# A crystal with a chosen elastic constant C33 from among crystals that contain palladium

Using UPET with PET-OMat-S, we calculate the elastic constant C33 of 10 crystals that contain palladium, one at a time, until one reaches 321.10 GPa within 8.00 GPa. Earlier calculations give the formation energy of each candidate, listed below.

| candidate | structure | formation energy (eV/atom) |
|---|---|---|
| Ag3Pd3Sn2 | R-3m | -0.261 |
| FePd3 | P4/mmm | -0.098 |
| LaPd2Si | R-3m | -0.842 |
| LiY3Mg2Pd2 | R-3m | -0.310 |
| AuPdSn2 | P3m1 | -0.349 |
| Ag2AuPd | P-6m2 | -0.059 |
| NiPd5 | P-3m1 | 0.013 |
| CuPdGe4 | R-3m | -0.042 |
| Co10NiPd | P3m1 | 0.032 |
| Mn4Co3Pd | P4/mmm | -0.075 |

We are guided by a trend from earlier results for crystals that contain palladium: a higher formation energy mostly comes with a higher elastic constant C33. NiPd5 comes first, and its elastic constant C33 is 266.10 GPa. The result is below the target. Next is Co10NiPd, with a higher formation energy of 0.032 eV/atom, giving 316.93 GPa. With this result the crystal meets the target of 321.10 GPa, and we stop after two runs.